To find the pressure that brings the volume per atom of MgH2 (Pbcn) to 8.28 Å³ (within 0.10 Å³), a series of PBEsol calculations was run in the unnamed code. Only the following settings can be checked: -2, -1, 0, 0.3, 0.7, 1.5, 3, 5, 7.5 and 10 GPa.

At 0 GPa, the starting point, the result is 9.85 Å³.

So far the value is too high, and pressure lowers the volume per atom. On that basis 0.3 GPa is next. Outcome: 9.79 Å³.

On a linear estimate the target lies at about 7.85 GPa. Running at the nearest available setting, 7.5 GPa, yields 8.64 Å³.

A straight line through the last two runs reaches the target at about 9.75 GPa. The nearest available setting is 10 GPa, which gives 8.32 Å³.

The result meets the target (8.28 Å³) within tolerance. Search complete.

Run log, in chronological order:

| pressure (GPa) | volume per atom (Å³) |
|---|---|
| 0 | 9.85 |
| 0.3 | 9.79 |
| 7.5 | 8.64 |
| 10 | 8.32 |